The pressure at which ZnSe (zinc blende) reaches a target minimum direct gap

The aim is to find the pressure that gives ZnSe (zinc blende) a minimum direct gap of 2.409 eV, to within 0.005 eV. We run calculations with HSE06@PBE in GPAW 26.7.0 to find it. The relaxation of the structures was done beforehand, with PBEsol. The runs are limited to 0, 0.5, 1 and 1.5 GPa.

We begin with a run at 0 GPa. It gives 2.371 eV.

The search started at one end of the range, and the result was too low. That leaves only the settings on one side. I chose 0.5 GPa for the next run. The result was 2.406 eV.

This result is within the tolerance. The search took two runs in total.